The question is which of 10 crystals that contain oxygen has a bulk modulus of 161.0 GPa, within 5.0 GPa. The bulk modulus is calculated with PBE in the unnamed plane-wave code, one candidate at a time. The volume per atom of each candidate is known from earlier calculations and is listed in the following table.

| candidate | structure | volume per atom (Å³) |
|---|---|---|
| PbGeO3 | R32 | 13.457 |
| MgZn2O3 | P3m1 | 12.282 |
| BaSrPb2O6 | P4/mmm | 16.091 |
| SiGeO4 | P-42_1m | 8.866 |
| SrNbO3 | cubic perovskite | 13.406 |
| GeSnO4 | I4_1/a | 10.825 |
| FeO | R-3m | 9.704 |
| Sr2ScVO6 | I4/m | 12.457 |
| TaIrO4 | Cmmm | 11.528 |
| Ag2ReTcO8 | I-4 | 14.837 |

For crystals that contain oxygen, earlier calculations indicate that the bulk modulus is mostly lower where the volume per atom is larger. The search made use of this.

1. For Ag2ReTcO8, the first crystal calculated, the bulk modulus is 29.3 GPa.
2. Too low a value calls for a smaller volume per atom, so FeO, with 9.704 Å³, follows and gives 177.7 GPa.
3. Drawing a straight line through the last two points suggests a volume per atom of roughly 10.282 Å³, and GeSnO4, at 10.825 Å³, is the closest candidate left. Its value is 158.2 GPa.

Its result meets the target of 161.0 GPa within the tolerance, which identifies it as the crystal sought.